The target is a mean nearest-neighbour distance of 2.1774 Å for Ca4PdO6 (R-3c), within 0.0010 Å. To find the biaxial strain in the (0001) plane that gives it, runs with PBE in VASP were made. Only the following settings are available for the runs: -3.6, -2.4, -1.2 and 0 %.

Starting at -1.2 %, the calculation yields 2.1744 Å.

So far the value is too low. Since stretching a crystal usually moves its atoms apart, the next setting lies on the side that corrects this, and 0 % gives 2.1779 Å.

That is close enough to 2.1774 Å, so the search stops after two runs.

Between the runs, interpolation gives about -0.17 % for exactly 2.1774 Å.